**Selecting a crystal by formation energy among crystals that contain strontium**

The aim is to find, among 14 crystals that contain strontium, one with a formation energy of −2.1944 eV/atom, within 0.1000 eV/atom. Candidates are calculated one at a time with PBE in GPAW. For the candidates, earlier calculations provide the volume per atom listed here.

```
candidate     structure  volume per atom (Å³)
Sr2VSbO6         P4/mmm                 12.90
BaSrZrTiO6           Pm                 13.72
SrS           rock salt                 27.82
BaSrCuO3           Imm2                 16.37
Sr2Ca2AsPBr2     I4/mmm                 29.36
BaSrHf6O12          R3m                 13.44
SrCaRe2Bi4         P4mm                 27.17
SrZn2Si2           Imm2                 19.58
Sr4Bi3            I-43d                 38.14
Sr2ZrHfO6        P4/mmm                 14.40
Sr2HfRuO6        P4/mmm                 13.35
BaSrHfNbO6        F-43m                 14.15
Sr2CdP2            Ibam                 27.59
SrBiBrO2           Cmcm                 22.10
```

The choice is guided by earlier results for crystals that contain strontium: those with a larger volume per atom mostly have a higher formation energy.

1. The first candidate is Sr4Bi3, with a formation energy of −0.8973 eV/atom.
2. SrS follows, as its volume per atom of 27.82 Å³ is smaller and the last result was too high. The result is −2.1642 eV/atom.

Here the result falls within the tolerance, identifying this crystal as the one looked for.